**Finding the thickness of a film with (10-10) faces at which ZnSe (wurtzite) reaches the wanted band gap**

At what thickness of a film with (10-10) faces does the band gap of ZnSe (wurtzite) come to 2.287 eV, within 0.030 eV? The runs below, done with PBEsol in VASP, answer this. Keep in mind that we can run it at 3.4, 6.9, 10.3 and 13.8 Å, and at no other setting.

Starting at 10.3 Å, the result was 1.691 eV.

This is below the target, but a single run doesn't show which way to move. A second run at 3.4 Å gave 2.285 eV.

That meets the target within the tolerance, so there was no need to go further. In all, the search used two runs.